A target band gap among crystals that contain zinc

Which of 10 crystals that contain zinc has a band gap of 1.69 eV, within 0.08 eV? Candidates are calculated one at a time, using PBE in VASP. Known values of the formation energy, from earlier calculations, are as follows:

\begin{tabular}{lr}
\hline
candidate & formation energy (eV/atom) \\
\hline
Na2Zn (I4/mcm) & 0.0264 \\
Zn2Al2O5 (P6\_3/mmc) & -2.2336 \\
HfZnSb (half-Heusler) & 0.3714 \\
Mg2Zn2TeS3 (Amm2) & -0.9376 \\
MgZn2O3 (P2\_1/m) & -1.7727 \\
Zn4CdHg3Se8 (R3m) & -0.4765 \\
Zn4TeSe2S (Ama2) & -0.6411 \\
ZnGeO3 (Ibam) & -1.5437 \\
Ba4MgZnAs4 (I222) & -0.9870 \\
ZnGaAuAs2 (P2/m) & 0.0530 \\
\hline
\end{tabular}

Earlier results for crystals that contain zinc show a trend. Those with a higher formation energy mostly have a smaller band gap. This guides the choice.

The search starts with Zn4CdHg3Se8. The result is 0.00 eV. That is too low. The next candidate has a lower formation energy: Zn2Al2O5, at -2.2336 eV/atom. It gives 1.99 eV. The linear estimate calls for a formation energy near -1.9687 eV/atom. The closest remaining candidate is MgZn2O3, with -1.7727 eV/atom. The result is 1.68 eV. This is the crystal that was looked for. The search took three runs.